Finding the pressure that gives NbPI (P-6m2) a target density of states near the Fermi level

We search for the pressure at which the density of states near the Fermi level of NbPI (P-6m2) reaches 0.65 states/eV per atom within 0.01 states/eV per atom, computing each run with rev-vdW-DF2 in VASP 6.6.1. The setup permits runs at 0, 0.5, 1, 1.5 and 2 GPa. No intermediate or further settings enter the calculation.

At 2 GPa, the first calculation yields 0.60 states/eV per atom.

The first run uses the outermost setting and returns a value that is too low, so every remaining candidate lies on one side of it. The next run uses 1 GPa and gives 0.65 states/eV per atom.

This lies within the tolerance, and the search ends after two runs.